Among 12 crystals of three elements, which one reaches a density of 3.683 g/cm³ within 0.300 g/cm³? PET-OMat-S calculations in UPET test one candidate at a time.

The mean atomic mass of the candidates, known in advance, is listed below.

```
candidate,mean atomic mass (u)
Pb4Se3S (P-6m2),137.22
NiPtSi (I-4m2),93.95
Li3NiC4 (Immm),15.94
La4S3N2 (Pnnm),75.54
ZnSiCl6 (R-3),38.27
ZrTiS4 (P4/nbm),44.56
Ti2GeC (P6_3/mmc),45.09
In3As2P (P6_3mc),87.55
AlNiCu3 (R3m),55.26
LaOs4As12 (Im-3),105.82
NbMo7N8 (P3m1),54.79
YNiGe3 (Cmmm),73.10
```

Earlier results for crystals of three elements show that those with a higher mean atomic mass mostly have a higher density. This guides the choice among the candidates.

For the first candidate, ZnSiCl6, the density comes out as 2.950 g/cm³. Since the value lies below the target, Ti2GeC is chosen next for its higher mean atomic mass of 45.09 u. It yields 5.573 g/cm³. The result is too high. A crystal with a lower mean atomic mass follows, ZrTiS4 at 44.56 u, and gives 3.731 g/cm³. This is the crystal that was looked for, and the search stops here.